Exercise: setting the lattice parameter b of ThCr2B6 (Immm) by changing the share of B replaced by F

We want to know at which share of B replaced by F the lattice parameter b of ThCr2B6 (Immm) comes to 6.79 Å, allowing 0.01 Å either way. PBEsol calculations in the unnamed code will tell us. The settings you can choose from are 0, 5.56, 8.33 and 16.67 %, and nothing in between can be run.

The first run, at 0 %, gives 6.50 Å.
With 8.33 %, the next run gives 6.62 Å. This is the only direction left, because the first run used the last setting at one end of the range and its value was too low.
Drawing a straight line through the last two results, we expect the target at about 20.1 %. We run at the closest available setting, 16.67 %, and get 6.79 Å.
The result is within the tolerance, and the search is finished after three runs.